## How we set the mean nearest-neighbour distance of V3In3N8 (Pm) by changing the biaxial strain in the (001) plane

What we set out to find was the biaxial strain in the (001) plane that brought the mean nearest-neighbour distance of V3In3N8 (Pm) to 1.8664 Å within 0.0004 Å, using PET-OMAD-S calculations in UPET 0.3.1. Only the settings 0, +1.2, +2.4 and +3.6 % are admissible for the calculations.

We started at 0 % and got 1.8636 Å. Since stretching a crystal usually moves its atoms apart, and our value was too low, we went to +1.2 % next. It came out at 1.8662 Å. This result was close enough to the target of 1.8664 Å, and the search ended after two runs.